Among 9 point defects in crystals that contain tin, find one with a maximum gap near the Fermi level of 1.682 eV (tolerance 0.050 eV). Calculations: LAK in VASP, one candidate per run.

The distance to the site's neighbours of every candidate is already known from previous calculations:

| candidate | crystal structure | defect | mean distance to neighbours (Å) |
|---|---|---|---|
| SnO2 | P4_2/mnm | Ge-doped, cell of 24 atoms | 2.33 |
| Si2GeSn | R3m | As-doped, cell of 28 atoms | 2.47 |
| GeSn3O8 | P2 | Sb-doped, cell of 24 atoms | 2.03 |
| SnS2 | Fd-3m | 25% Mg | 2.60 |
| SiGeSnN4 | Pm | Ga-doped, cell of 28 atoms | 1.91 |
| SiSn3O8 | R-3 | Bi-doped, cell of 24 atoms | 2.26 |
| Si6Ge5Sn | P3m1 | 5.56% Ga | 2.48 |
| SiSn6O8 | F-43m | 16.7% Ge | 1.89 |
| Si3Ge4Sn3 | Cm | Al-doped, cell of 30 atoms | 2.62 |

Earlier results for point defects in crystals that contain tin show that a larger distance to the site's neighbours mostly goes with a smaller maximum gap near the Fermi level, which guides the choice here. First up: Ga-doped SiGeSnN4, giving 1.770 eV. Too high. A larger distance to the site's neighbours should help, so Sb-doped GeSn3O8 (2.03 Å) comes next and yields 1.679 eV. So this one matches 1.682 eV, and the search ends here.